Aim: find among 8 crystals of space group R3 that contain phosphorus one whose formation energy is −0.298 eV/atom, within 0.010 eV/atom. Candidates are run one by one with PBEsol in SIESTA.

For guidance, the known mean atomic mass of each candidate:

| candidate | mean atomic mass (u) |
|---|---|
| InSnPS6 | 51 |
| AlGa5As4P2 | 61 |
| Li16TaNbP8O | 24 |
| SnAsPS6 | 46 |
| Ga5InAs4P2 | 69 |
| SrSiP | 49 |
| Ga5SbAs4P2 | 69 |
| Ni4P3S5 | 41 |

Earlier results for crystals of space group R3 that contain phosphorus show that those with a higher mean atomic mass mostly have a higher formation energy, which guides the choice here.

The calculation for Li16TaNbP8O, the first candidate, gives −0.820 eV/atom.

As the result is below the target, the next candidate should have a higher mean atomic mass. AlGa5As4P2, at 61 u, comes out at −0.357 eV/atom.

Too low. Moving to a higher mean atomic mass, we try Ga5InAs4P2 (69 u), which gives −0.301 eV/atom.

This is the crystal we were looking for, so the search stops here.